**Screening crystals of space group Pm for a prescribed volume per atom**

Which of the 13 crystals of space group Pm has a volume per atom of 29.646 Å³? A result within 0.700 Å³ is accepted, and the volume per atom is obtained for each candidate separately from PBE calculations in VASP. Values of mean atomic mass, already available for all candidates, are listed here.

\begin{tabular}{lr}
\hline
candidate & mean atomic mass (u) \\
\hline
CsTl3Pb4Br12 & 126.68 \\
Mo4SiGe7 & 76.69 \\
AlGa2AuP4 & 60.91 \\
Ni8Si3Ge5 & 57.31 \\
Ni3MoSi2Ge2 & 59.18 \\
Mg2ZnCdO4 & 36.30 \\
HfGe2N4 & 54.25 \\
Nb3Ga3N8 & 42.85 \\
ZnBe2Al2Pd & 40.63 \\
Cd2Hg2TeSeS2 & 112.09 \\
Al3InAs4 & 61.93 \\
Mg2ZnCdSe4 & 67.79 \\
NbAl3Cu3Mo & 57.55 \\
\hline
\end{tabular}

For crystals of space group Pm, earlier results indicate that the volume per atom is mostly larger where the mean atomic mass is higher. This trend is used in choosing the next candidate.

For HfGe2N4, taken first, the volume per atom comes out as 14.061 Å³. This is too low, so a crystal with a higher mean atomic mass is taken next: Cd2Hg2TeSeS2, whose mean atomic mass is 112.09 u. It gives 29.840 Å³. The crystal sought has thus been found, after two runs.